The question is at which biaxial strain in the (001) plane the volume per atom of Ge (diamond) reaches 22.329 Å³, within 0.050 Å³. Calculations with PBEsol in GPAW 26.7.0 provide the answer. Only the settings -3.6, -2.4, -1.2 and 0 % can be examined, as the runs are restricted to these values.

At 0 %, the initial run yields 23.002 Å³.
Because stretching a crystal usually gives it more volume, a result that is too high points to the side of the range where −1.2 % lies, and the run at that setting gave 22.660 Å³.
A straight line through the last two results reaches the target at about −2.4 %. The nearest available setting is −2.4 %, which gives 22.315 Å³.
This lies within the tolerance, and the search ended there.